Selection of a crystal by band gap from crystals that contain magnesium

Among 9 crystals that contain magnesium, a crystal with a band gap of 7.06 eV, within 0.10 eV, was sought. Candidates were calculated one after another with HSE06@PBE in GPAW 26.7.0. The crystal structures had been relaxed beforehand with r2SCAN.

The candidates and their known values of mean atomic mass were as follows.

| candidate | mean atomic mass (u) |
|---|---|
| Mg2SiGeO6 (Cm) | 24.53 |
| CaMg2WO6 (P2_1/c) | 36.85 |
| Mg2NCl (R-3m) | 24.52 |
| Mg2SiSnN4 (C2) | 31.43 |
| MgZnCdTeSe2 (Cmc2_1) | 81.27 |
| Mg3Zn2CdO6 (Cm) | 34.34 |
| MgAg2HgAs2S6 (P1) | 65.24 |
| Mg2SiO4 (spinel) | 20.10 |
| Mg3Zn3SeS5 (P3m1) | 42.36 |

Earlier results for crystals that contain magnesium had shown that those with a higher mean atomic mass mostly had a smaller band gap. This guided the choice of candidates.

Calculation began with MgZnCdTeSe2, whose band gap came out at 1.91 eV.

This was too low, so a crystal with a lower mean atomic mass came next: Mg2SiO4, with 20.10 u. It gave 7.06 eV.

The target was met by Mg2SiO4, at 7.06 eV, after two runs.